At what biaxial strain in the (0001) plane is the minimum direct gap of BN (P6_3/mmc) equal to 6.12 eV, within 0.01 eV? HSE06 calculations in Quantum ESPRESSO give the answer. Before these calculations, each structure was relaxed with r2SCAN+rVV10. The available settings are -3, -2, -1 and 0 %, and no others can be run.

The search starts at 0 %, with a result of 5.95 eV. Starting at the extreme setting left a value that is too low. Every remaining setting lies on one side. The next run uses -1 % and gives 6.04 eV. A straight line through the last two runs reaches the target at about -1.9 %. The nearest available setting is -2 %, which gives 6.12 eV. That result is close enough to 6.12 eV. The search stops after three runs.